**GaInP2 (R3m): search over biaxial strain in the (0001) plane for a target in-plane stress**

Calculations with PBE in VASP were used to find the biaxial strain in the (0001) plane that brought the in-plane stress of GaInP2 (R3m) to −1.55 GPa, within 0.30 GPa. The runs were limited to -2, -1, +1 and +2 %. No other settings were possible.

The series began at +1 %, with a result of 1.38 GPa.

The value so far was too high. Since more stretching needs more tensile stress, the next run used −2 %, on the side this pointed to, and gave −3.09 GPa.

A linear estimate placed the target at about −1.0 %. The run was made at −1 % instead, as the nearest possible setting, and gave −1.49 GPa.

The result lay within the tolerance, so the search stopped there.